At which biaxial strain in the (001) plane does the minimum direct gap of Y3BePS4 (P-43m) come to 1.89 eV, within 0.02 eV? Calculations with r2SCAN in VASP answer this. Before these calculations, the structures were relaxed with PBE. Only the settings -4.5, -3, -1.5 and 0 % can be used for the calculations.

A first run at 0 % gives 2.00 eV. The starting setting sat at the edge of what is available, and the value it produced is too high. That leaves only settings on one side. Running -3 % next gives 1.79 eV. Drawing a straight line through the last two results gives about -1.6 % for the target. The closest setting that can be run is -1.5 %. It gives 1.90 eV. This meets the tolerance, and no further runs are needed.